The minimum optical phonon frequency across crystals of space group P6_3/mmc and a match to the target

My goal was to find, among 10 crystals of space group P6_3/mmc, one whose minimum optical phonon frequency comes to 70.0 cm⁻¹ within 2.0 cm⁻¹. I ran PBEsol calculations in the unnamed code for one candidate at a time. Earlier calculations give the bulk modulus for each candidate, as follows:

```
candidate  bulk modulus (GPa)
Ta2Al3Rh                  188
LiTi2                      74
La                         27
CeNiAs                    116
TaC                       269
Ti3GaC2                   173
Hf2GaC                    150
Zr2RuB                    161
LiGaSb                     47
ScInS2                     54
```

From what we already know about crystals of space group P6_3/mmc, a higher minimum optical phonon frequency usually comes with a higher bulk modulus. That guided the next pick. The first candidate was Hf2GaC. Its minimum optical phonon frequency is 52.9 cm⁻¹. Too low. Next I took Ti3GaC2, whose bulk modulus is higher (173 GPa), and got 77.0 cm⁻¹. From a linear estimate based on the last two results, the target should be near a bulk modulus of 166 GPa. The closest remaining candidate is Zr2RuB, at 161 GPa, which gave 69.0 cm⁻¹. So this is the crystal I was looking for, and I stopped after three runs.